**Determination of the biaxial strain in the (100) plane at which NbRu3O8 (Cmmm) attains a prescribed volume per atom**

For NbRu3O8 (Cmmm), the biaxial strain in the (100) plane is sought at which the volume per atom equals 10.72 Å³ within a tolerance of 0.03 Å³. The calculations are done with PBE in VASP 6.6.1. A run may be performed at each of the settings -2, -1, 0, +1 and +2 %, but at no other setting.

The first run, at 0 %, gives 11.00 Å³. With the value too high, the choice of the next setting follows from physics: stretching a crystal usually gives it more volume. The run at -2 % gives 10.66 Å³.

With the target bracketed by the runs at -2 % and 0 %, the next setting is -1 %, which lies in between. It yields 10.83 Å³. The target of 10.72 Å³ lies between the results for -2 % and -1 %, which are neighbouring settings, but neither result is within the tolerance. The closer of the two is -2 %, with 10.66 Å³. A straight line between the two results reaches the target at about -1.6 %.